Calculations with LDA in GPAW are used to find at which strain along [11-20] under uniaxial stress the minimum direct gap of BN (P6_3/mmc) equals 3.40 eV, within 0.01 eV. The crystal structures had been relaxed with rev-vdW-DF2 before these calculations. Calculations are available only at -2, -1, 0, +1 and +2 %.

A first run at -1 % yields 3.43 eV.
Too high so far. A second run at 0 % is needed to see which way to go, and it gives 3.41 eV.
Since the value is now within the tolerance, no further runs are needed. The search took two runs in all.